## Finding the share of N replaced by C that gives Si3N4 (P6_3/m) a chosen gap between filled and empty levels

For Si3N4 (P6_3/m), we want the share of N replaced by C that gives a gap between filled and empty levels of 4.098 eV within 0.200 eV. Calculations with PBE+D3(BJ) in CP2K settle this. The crystal structures were relaxed beforehand with PBEsol. We can run the calculations at 0, 3.12, 6.25 and 12.5 %, and at no other settings.

The search begins with a run at 3.12 %, which gives 1.205 eV. The result lies too low. A single run shows no direction, so we add one at 0 %, giving 4.238 eV. The result lies within the tolerance, and the search is done after two runs.